### Choice of strain along [0001] under uniaxial stress for a target maximum zone-centre phonon frequency without LO shift of InCuO2 (R-3m)

Runs with PBE in Quantum ESPRESSO 7.5 determine at which strain along [0001] under uniaxial stress the maximum zone-centre phonon frequency without LO shift of InCuO2 (R-3m) comes to 663 cm⁻¹, within 2 cm⁻¹. Only the settings -3, -2, -1 and 0 % are accessible to the calculations.

We start at 0 % and obtain 631 cm⁻¹. With the value of the first run too low at the extreme setting, the search can proceed in one direction only. It continues with −1 %, giving 642 cm⁻¹. The last two runs, joined by a straight line, point to about −2.9 %. The nearest setting, −3 %, gives 664 cm⁻¹. The result is within tolerance, which ends the search after three runs.